**Determination of the strain along [0001] under uniaxial stress at which ZnTe (P6_422) attains a target volume per atom**

Calculations with LDA in CP2K were used to find the strain along [0001] under uniaxial stress that brings the volume per atom of ZnTe (P6_422) to 24.81 Å³ within 0.01 Å³. Within this data set, the setting takes the values 0, +0.75, +1.5 and +2.25 % only.

At 0 %, the first calculation yields 24.69 Å³. It is known that stretching a crystal usually gives it more volume. As the value so far is too low, the next run used +1.5 % and yielded 24.81 Å³. The result agrees with the target of 24.81 Å³ within the tolerance, so no further runs were made.